### A crystal with a set maximum zone-centre phonon frequency without LO shift, chosen from crystals that contain phosphorus

The maximum zone-centre phonon frequency without LO shift of 13 crystals that contain phosphorus is calculated one by one with PBEsol in Quantum ESPRESSO until one comes within 20.00 cm⁻¹ of 326.26 cm⁻¹. Earlier calculations give the following mean nearest-neighbour distance for each of the candidates.

```
candidate    structure  mean nearest-neighbour distance (Å)
Al2InP3          I-4m2                                 2.40
Al2GaAsP2        I-4m2                                 2.38
GaTlAsP           Pmm2                                 2.47
WP             WC type                                 2.45
Al3As2P          I-4m2                                 2.42
Al3In2As3P2        R3m                                 2.44
Al4AsP3          P-43m                                 2.38
GaAlP2           P-4m2                                 2.36
Al4PN3           P-43m                                 1.99
Al4As3P           Pmm2                                 2.42
GaBPN             P3m1                                 1.77
AgPN2            I-42d                                 1.82
AlGa3P2N2         Cmm2                                 2.07
```

Since earlier results for crystals that contain phosphorus show that those with a larger mean nearest-neighbour distance mostly have a lower maximum zone-centre phonon frequency without LO shift, the mean nearest-neighbour distance of each candidate offered a guide to where its maximum zone-centre phonon frequency without LO shift would lie.

The first candidate is GaBPN, and its maximum zone-centre phonon frequency without LO shift comes out as 885.08 cm⁻¹. The result lies above the target. The next candidate therefore has a larger mean nearest-neighbour distance: Al3As2P, at 2.42 Å, which gives 423.58 cm⁻¹. This is above the target, and GaTlAsP is chosen next for its larger mean nearest-neighbour distance of 2.47 Å. It yields 312.49 cm⁻¹. This is the crystal sought, since its result meets the target of 326.26 cm⁻¹.